To find which of 12 crystals of space group P3m1 has a mean nearest-neighbour distance of 2.107 Å within 0.030 Å, I calculated the candidates one by one with PBEsol in Quantum ESPRESSO 7.5. The following table lists the mean atomic mass of each candidate, which was known before the search.

```
candidate    mean atomic mass (u)
Ga2InSbP2                    73.0
YAl4BN6                      24.3
AlIn3P4                      61.9
Ru3SiGe4                     77.7
Al2GaSb2P                    66.4
Cd4TeSe3                    101.8
Al5GaN6                      24.1
Ge5Pb3                      123.1
InAg                        111.3
GaB2SbP2                     45.8
LaAlO3                       42.8
Cd3HgTe2SeS                 113.0
```

To choose among the candidates, I relied on earlier results for crystals of space group P3m1: in these, the mean nearest-neighbour distance is mostly larger where the mean atomic mass is higher.

For the first candidate, InAg, the calculation gives 2.869 Å. The value is above the target. Moving to a lower mean atomic mass, I calculated YAl4BN6, whose mean atomic mass is 24.3 u, and found 1.839 Å. A straight line through the last two results puts the target at a mean atomic mass of about 46.9 u. Of the remaining candidates, GaB2SbP2 comes nearest (45.8 u), and it gives 2.111 Å. That is within the tolerance of the target, and I stopped the search at this crystal.